Adjusting biaxial strain in the (0001) plane to reach a set effective hole mass for GaIn3Se4 (P3m1)

For GaIn3Se4 (P3m1), the biaxial strain in the (0001) plane that gives an effective hole mass of 0.194 mₑ, within 0.008 mₑ, is sought here with r2SCAN+D4 in VASP. Before these calculations, all structures were relaxed with PBE+D3(BJ). Calculations can be carried out only at the following settings: -2, -1, 0, +1 and +2 %.

A first run at 0 % yields 0.211 mₑ.

Since the value is too high and a single run gives no direction, a second run follows at +2 %, giving 0.131 mₑ.

The target lies between the results at 0 % and +2 %, so the next run is at +1 %, between the two. It gives 0.173 mₑ.

The search ends without a match. Settings 0 % and +1 % are neighbours, and their results bracket the target of 0.194 mₑ, yet both fall outside the tolerance. Of the two, 0 % comes closest at 0.211 mₑ. Linear interpolation places the target at about +0.4 %.